At which biaxial strain in the (0001) plane does the band gap of MgCl2 (R-3m) reach 5.30 eV, within 0.02 eV? I answer this with PBE+D3(BJ) calculations in VASP 6.6.1. Calculations can be run at 0, +1, +2 and +3 %, but not at values in between or beyond these.

I start at +1 %, which gives 5.44 eV. This is too high. To learn which way to move, I run a second point at +2 %, which gives 5.30 eV. That is within the tolerance, so the search stops here.